**Determination of the pressure that gives LiZnP (half-Heusler) a specified Grüneisen parameter**

Calculations with PBEsol in Quantum ESPRESSO are used to find the pressure at which the Grüneisen parameter of LiZnP (half-Heusler) comes to 1.179, to within 0.010. Calculations are available only at 0, 3, 6 and 12 GPa.

The search begins at 0 GPa, where the result is 1.329.

A value that is too high at the very edge of the range leaves only one direction open. Accordingly, 3 GPa is tried next, with a result of 1.266.

A straight line through the two most recent results suggests the target near 7.1 GPa. The closest available setting is at 6 GPa, and there the value is 1.217.

The change was in the right direction, though insufficient. Continuing further, a run at 12 GPa gives 1.144.

The target of 1.179 lies between the results for 6 GPa and 12 GPa, which are neighbouring settings, but neither result is within the tolerance. The closer of the two is 12 GPa, with 1.144. Linear interpolation between the two results reaches the target at about 9.1 GPa.

The following table gives all runs in the order in which they were made.

| pressure (GPa) | Grüneisen parameter at 300 K |
|---|---|
| 0 | 1.329 |
| 3 | 1.266 |
| 6 | 1.217 |
| 12 | 1.144 |